We sought, among 12 crystals that contain tantalum, a crystal with a formation energy of -2.499 eV/atom to within 0.100 eV/atom. Candidates were calculated one after another with MACE-MPA-0+D3(BJ) using MACE.

Values of the mean nearest-neighbour distance from earlier calculations are collected for all candidates in the following table.

| candidate | structure | mean nearest-neighbour distance (Å) |
|---|---|---|
| ScTaPb2O6 | Fm-3m | 2.18 |
| TaNbN2 | Imm2 | 2.21 |
| Sc3TaO7 | Cmmm | 2.03 |
| TaNbAg2O6 | R-3 | 2.08 |
| TaNbP2 | Pc | 2.49 |
| Y2TaSbO8 | P2 | 2.00 |
| ScTaO4 | P2/c | 1.96 |
| Sc3TaO7 | C222_1 | 2.02 |
| ScTaO4 | Cmc2_1 | 1.96 |
| Ca2TaBiO6 | P2_1/c | 2.12 |
| TaAs2 | C2/m | 2.59 |
| Li2TaNbO6 | C2/c | 2.00 |

Among crystals that contain tantalum, a larger mean nearest-neighbour distance has mostly been found together with a higher formation energy in earlier results, and the selection of candidates was guided accordingly.

1. For TaNbN2, the first candidate, the calculation yields -1.117 eV/atom.
2. To lower the result, we selected a crystal with a smaller mean nearest-neighbour distance: ScTaO4 (Cmc2_1), at 1.96 Å. Its calculation yields -3.276 eV/atom.
3. A straight line through the two most recent results meets the target at a mean nearest-neighbour distance near 2.05 Å. The nearest remaining candidate, Sc3TaO7 (Cmmm) with 2.03 Å, gives -3.376 eV/atom.
4. The outcome for Sc3TaO7 (Cmmm) does not follow the rule of thumb, suggesting that the mean nearest-neighbour distance accounts for only part of the variation. Since the result is too low, ScTaPb2O6, whose mean nearest-neighbour distance is larger at 2.18 Å, was calculated next, giving -2.565 eV/atom.

With the tolerance met, this crystal is identified as the one sought.